I had 14 crystals of space group P6_3mc and wanted one with a band gap of 2.18 eV, give or take 0.09 eV. Using vdW-DF-C09 in SIESTA, I calculated the band gap for one candidate after another.

Each candidate's mean atomic mass was available before the search:

```
candidate  mean atomic mass (u)
TaNbCN                       75
Al2TeSe                      65
MoSeS                        69
CdS                          72
SiC                          20
LaAuSn                      152
SnTeSe                      108
TaSeS                        97
Ga2TeSe                      87
ZnS                          49
LuCuSn                      119
GaSe                         74
SrReO3                       64
GaS                          51
```

Among crystals of space group P6_3mc, earlier results suggest that a higher mean atomic mass mostly goes with a smaller band gap. That gave me a way to choose.

The search opens with GaS, whose band gap turns out to be 1.47 eV. That is too low, so next comes a crystal with a lower mean atomic mass: SiC, with 20 u. It gives 2.16 eV. That meets the target of 2.18 eV, so this crystal is the one.